Cu2AgSn (Heusler): setting the Fermi velocity by biaxial strain in the (001) plane

Goal of this search: a Fermi velocity of 12.88 ×10⁵ m/s for Cu2AgSn (Heusler), with a tolerance of 0.03 ×10⁵ m/s. The setting varied is biaxial strain in the (001) plane. Calculations use r2SCAN in GPAW 26.7.0. For this search, the available settings are 0, +0.75, +1.5 and +2.25 %. Values in between cannot be calculated.

We start at 0 %. The result is 13.00 ×10⁵ m/s. The first run used the setting at one end of the range. Its result was too high. Only settings on one side remain, so +0.75 % comes next. It gives 12.90 ×10⁵ m/s. Close enough. The target of 12.88 ×10⁵ m/s is reached, and the search ends after two runs.